Our task is to locate the biaxial strain in the (001) plane that brings the mean nearest-neighbour distance of TaW2Mo (P2/m) to 2.726 Å, within 0.002 Å, by means of EAM calculations in LAMMPS. The search is restricted to the settings at which runs can be performed, namely 0, +0.75, +1.5 and +2.25 %.

The calculation at 0 %, our starting point, gives 2.747 Å. The first run was made at the extreme setting, and the value obtained is too high. Only settings on one side remain, so +1.5 % is taken next. It gives 2.726 Å. The result is within the tolerance, so the target of 2.726 Å is met and no further runs are needed.